The question addressed here is at which pressure the maximum atomic spin moment of Fe2CoNi (Heusler) reaches 2.669 μB, within 0.005 μB, and calculations with FLEUR MaX-R8.1 at the revPBE level are used to answer it. All crystals were first relaxed at the PBEsol level, and these structures were then used throughout. In practice this question can only be addressed at 0, 3, 6 and 12 GPa, since these are the only settings at which runs are possible.

A calculation at 0 GPa provides the starting value of 2.765 μB. A value that is too high at the very end of the range leaves only the settings on one side to be tried, and the search accordingly moved to 6 GPa, where the result was 2.715 μB. A linear estimate based on the two latest runs gives roughly 11.5 GPa, and the calculation at the closest available setting, 12 GPa, returns 2.671 μB. The result is therefore close enough to the target, and the search concluded after three runs.

All of the runs mentioned in this section appear in the table below, listed in the order they were performed.

| pressure (GPa) | max. spin moment of an atom (μB) |
|---|---|
| 0 | 2.765 |
| 6 | 2.715 |
| 12 | 2.671 |